The question is which of 11 crystals of space group Imm2 that contain silicon comes within 0.50 Å³ of a volume per atom of 13.54 Å³. Calculations with PBEsol in the unnamed plane-wave code check one candidate at a time. The mean atomic mass of each candidate, known beforehand, appears below.

```
candidate   mean atomic mass (u)
Si2Ge4Sn3C                    71
W4Si3Ge5                      99
CdSiO3                        38
ZrHfSi2SeS                    73
TiCoNiSi6                     37
VSi4C5                        22
Si2SnPbC2                     68
ZrSi3Ge5Pb                    75
CoNiMoSi6                     42
Si5Ge3Sn2                     60
ZrSi2SnC2                     48
```

In crystals of space group Imm2 that contain silicon, a higher mean atomic mass usually comes with a larger volume per atom, according to earlier results. The search relies on this.

For ZrHfSi2SeS, the first candidate, the calculation gives 17.14 Å³. The result exceeds the target. We move to a lower mean atomic mass and pick Si5Ge3Sn2 (60 u), which gives 23.42 Å³. For Si5Ge3Sn2, the value moves the wrong way. The mean atomic mass alone does not settle the outcome. Since the value is too high, we choose TiCoNiSi6, whose mean atomic mass is lower at 37 u. Its result is 13.65 Å³. That is within the tolerance, so this crystal is the one sought. The search stops here.